## Choosing among crystals that contain lanthanum by maximum zone-centre phonon frequency without LO shift

The task is to find, among 8 crystals that contain lanthanum, a crystal whose maximum zone-centre phonon frequency without LO shift is 710 cm⁻¹. A deviation of 20 cm⁻¹ is allowed. The calculations use SevenNet-0 in SevenNet 0.13.0, one crystal after another.

Each candidate's bulk modulus is known from earlier calculations and is shown in the table.

```
candidate  structure  bulk modulus (GPa)
NaLaSn2O6       Imm2              134.05
LaGaIn         P-6m2               47.91
BaLaCu2O6     P4/mmm              141.01
CaLaBi        I4/mmm               32.63
LaLuSc2O6      P-3m1              150.68
LaNi2SiGe       I4mm              112.82
La2ZrPbO6        R-3               89.47
LaYAl2O6       P-3m1              157.29
```

Among crystals that contain lanthanum, a higher bulk modulus mostly goes with a higher maximum zone-centre phonon frequency without LO shift. This is known from earlier results, and it guides our choice.

1. The first candidate is CaLaBi. Its maximum zone-centre phonon frequency without LO shift comes out as 129 cm⁻¹.
2. The result lies below the target. So we turn to BaLaCu2O6, which has a higher bulk modulus of 141.01 GPa. Its value is 425 cm⁻¹.
3. The value is below the target. The next candidate should have a higher bulk modulus. We take LaYAl2O6, whose bulk modulus is 157.29 GPa. The result is 857 cm⁻¹.
4. By a linear estimate, the target needs a bulk modulus of about 151.75 GPa. The nearest crystal left is LaLuSc2O6, with 150.68 GPa. Its value is 717 cm⁻¹.

So this is the crystal we wanted. The search took four runs.